# Worked example: which number of layers yields the wanted electron affinity for MoTe2 (P6_3/mmc)

Our target is an electron affinity of 3.14 eV for MoTe2 (P6_3/mmc), with a tolerance of 0.01 eV. The quantity to vary is the number of layers. Calculations are done with PBE0@PBE in GPAW. The crystal structures were relaxed beforehand with rVV10. Only the settings 1, 2, 3 and 4 layers are available for the calculations.

The first run is at 4 layers. It gives 3.40 eV. The first setting lies at the end of the range. Its value is too high. So the search continues on the one side that is left, with 2 layers. This gives 3.29 eV. We are closer, but still short of the target. We push on to 1 layer and get 3.15 eV. That is close enough to 3.14 eV. No further run is needed.